Among 13 crystals of three elements, the aim is to find one with a transverse speed of sound of 4.829 km/s, within 0.100 km/s, by calculating the transverse speed of sound with MACE-MPA-0 in MACE 0.3.16 for one candidate after another. The table below lists the mean atomic mass, already known, for each candidate.

| candidate | structure | mean atomic mass (u) |
|---|---|---|
| Sc2PtIr | P4/mmm | 119.3 |
| V3Al3N8 | P-6 | 24.7 |
| Si3N2O3 | Cmc2_1 | 20.0 |
| Ta2NbP3 | Pmc2_1 | 91.3 |
| RuBiO3 | R3c | 71.6 |
| VMnSi4 | C2/m | 36.4 |
| PrMgCd2 | Heusler | 97.5 |
| Hf2AlPt | Pmmm | 144.8 |
| Al2CuAg | Pmm2 | 56.3 |
| V6FeGe | Pm-3 | 54.3 |
| Al5As4P | R3m | 46.6 |
| MoTe2O9 | Cmmm | 41.3 |
| CoPtSi2 | Pmc2_1 | 77.5 |

Since earlier results for crystals of three elements show a higher mean atomic mass mostly going with a lower transverse speed of sound, the candidates are chosen accordingly.

First comes CoPtSi2, with a transverse speed of sound of 2.977 km/s.

That is too low, so a crystal with a lower mean atomic mass comes next: Si3N2O3, whose mean atomic mass is 20.0 u. It gives 5.354 km/s.

A straight line through the last two results puts the target at a mean atomic mass of about 32.7 u. Of those left, VMnSi4 comes nearest (36.4 u), and it gives 4.883 km/s.

The crystal thus meets the target within the tolerance, and the search ended.